Target: a lattice parameter c of 4.3378 Å, within 0.0030 Å, for TiTaC2 (P4/mmm). Setting varied: pressure. Method: PBEsol in VASP 6.6.1. Only the settings 0, 5, 10 and 15 GPa can be computed.

The first run, at 0 GPa, gives 4.3604 Å. The value so far is too high. Since pressure usually shortens the lattice parameters, the next run uses 5 GPa, which gives 4.3382 Å. The result lies close enough to 4.3378 Å, within the tolerance, and the search is complete.